The question is at which biaxial strain in the (001) plane the density of Cu3Se2 (P-42_1m) reaches 6.797 g/cm³, within 0.009 g/cm³. We answer it with PET-MAD-S 1.6 calculations in UPET. For this question, the choice is limited to -3.6, -2.4, -1.2 and 0 %, since those are the only settings at which runs are possible.

Run 1 is at 0 % and yields 6.675 g/cm³.

At this point the result is too low. It is known that stretching a crystal usually lowers its density. Following that, the next run uses -2.4 %, and the value there is 6.803 g/cm³. This is acceptably close to the target of 6.797 g/cm³, so the search is complete.